**Value of the biaxial strain in the (001) plane for a chosen volume per atom in MgCd3Se2S2 (Cm)**

Calculations with PBEsol in Quantum ESPRESSO are used to find the biaxial strain in the (001) plane that brings the volume per atom of MgCd3Se2S2 (Cm) to 25.37 Å³, within 0.04 Å³. Calculations are available only at the following settings: -3, -2, -1 and 0 %.

Starting at -3 %, the value comes out as 25.28 Å³. The value so far is too low. Since stretching a crystal usually gives it more volume, the next run uses -1 %, which gives 25.70 Å³. The runs at -3 % and -1 % lie on either side of the target. At -2 %, in between, the value is 25.50 Å³. The search ends without a setting that meets the target. The settings -3 % and -2 % are adjacent, and their results enclose 25.37 Å³, yet both lie outside the tolerance. Of the two, -3 % comes closest with 25.28 Å³. Interpolating linearly gives about -2.6 %.